For Si7SnC8 (P3m1), the density should come to 3.96 g/cm³, within 0.01 g/cm³, and the task is to find the strain along [0001] under uniaxial stress that does this. Calculations are made with PBE+D3 in CP2K. Runs are possible only at the following settings: -3, -2, -1 and 0 %.

I start at 0 %, which gives 3.86 g/cm³.

So far the result is too low. It is known that stretching a crystal usually lowers its density. That points to -2 % as the next setting, and it gives 3.93 g/cm³.

A linear estimate from the last two points puts the target near -2.9 %. I run at -3 %, the closest setting, and get 3.96 g/cm³.

This lies within the tolerance of the target, so the search ends here.